# Matching a target band gap in HfGeO4 (Cmmm) by varying the biaxial strain in the (010) plane

We want to find the biaxial strain in the (010) plane at which HfGeO4 (Cmmm) has a band gap of 1.815 eV, allowing a tolerance of 0.020 eV. The calculations use PBEsol in VASP. The calculations are restricted to the following settings: -2.4, -1.6, -0.8 and 0 %.

We begin at −2.4 %, which yields 1.898 eV. Since the value from the first run is too high and that run already used the end of the range, every remaining candidate lies on one side. The next candidate, −1.6 %, gives 1.802 eV. Since this matches the target of 1.815 eV within the tolerance, no further runs are needed.